This search concerns Ni2Ge (Pnma). We want the biaxial strain in the (100) plane at which its mean nearest-neighbour distance is 2.3742 Å, within 0.0010 Å. All runs use PET-MAD-S 1.6 in UPET. Only the settings -1, -0.5, 0, +0.5 and +1 % can be used for the runs.

We start at 0 %. The result is 2.3686 Å.

So far the result is too low. We use a known fact here: stretching a crystal usually moves its atoms apart. This points to +1 %, which gives 2.3790 Å.

From the last two runs, a straight line points to about +0.54 %. We use +0.5 %, the nearest available setting. The result is 2.3735 Å.

This is close enough to 2.3742 Å. We stop after three runs.